The band gap of crystals that contain lutetium: a targeted search

Which of 15 crystals that contain lutetium has a band gap of 3.803 eV, within 0.200 eV? The band gap was calculated for one candidate at a time with LDA in VASP 6.6.1.

The volume per atom of each candidate is known from earlier calculations and is listed in the table below.

```
candidate,structure,volume per atom (Å³)
LuFe2B2C,I4/mmm,10.2
LuHf2NbO8,Cmm2,12.2
LuSe,NiAs type,21.2
Lu3YO6,Pm,12.1
La2LuAlO6,C2/m,12.3
LaLuAl2O6,Imm2,10.1
LuTaO4,Cmc2_1,12.7
LuCoTeSe,P3m1,18.9
LuAl2GaO6,R3,9.7
Lu2SiGe,Pmn2_1,19.5
LuIn3,Cu3Au type,22.3
LuGaO3,R3c,10.8
LuAuSn,P6_3mc,21.5
Lu6AlGaO12,R-3,12.2
LuAlGa2S6,R3,18.6
```

For crystals that contain lutetium, earlier results indicate that the band gap is mostly smaller where the volume per atom is larger. The choice of candidates follows this tendency. For LuTaO4, the first candidate, the calculated band gap is 3.432 eV. The next candidate is Lu3YO6, selected for its smaller volume per atom of 12.1 Å³, since the previous value was too low. Its result is 4.320 eV. The value lies above the target. La2LuAlO6, whose volume per atom is larger at 12.3 Å³, is therefore calculated next and gives 3.732 eV. This crystal meets the target within the tolerance and is the one sought.